The target is a density of 9.353 g/cm³ for RuMoN2 (P3m1), within 0.030 g/cm³. I varied the pressure and calculated each setting with r2SCAN in the unnamed code. At the moment the only settings I can compute are 0, 5, 10, 15 and 20 GPa.

Starting at 0 GPa, I got 9.180 g/cm³. The current value is too low. The relevant fact here is that pressure raises the density. Following it, the next setting is 10 GPa. That run gives 9.495 g/cm³. A linear estimate through the last two runs points to about 5.5 GPa. 5 GPa is the nearest setting available, and it gives 9.344 g/cm³. This one is within the tolerance. The search is finished.

The table below lists every run in the order it was done.

```
pressure (GPa)  density (g/cm³)
0                         9.180
10                        9.495
5                         9.344
```